Calculations with rev-vdW-DF2, run in CP2K 2026.2, are used here to find the biaxial strain in the (110) plane that brings the mean nearest-neighbour distance of AlGaCdS4 (I-4) to 2.3155 Å within 0.0010 Å. The search is confined to -3, -2, -1 and 0 %, as these are the only settings at which runs can be made.

Starting at 0 %, the calculation gives 2.3187 Å. It is well established that stretching a crystal usually moves its atoms apart. Given that the current value is too high, -1 % is the natural next choice, and it yields 2.3135 Å. Neither -1 % nor 0 % lands within the tolerance, although these neighbouring settings give results on either side of 2.3155 Å. The nearer one is -1 %, with 2.3135 Å. Interpolating in a straight line, the target would be reached at about -0.6 %.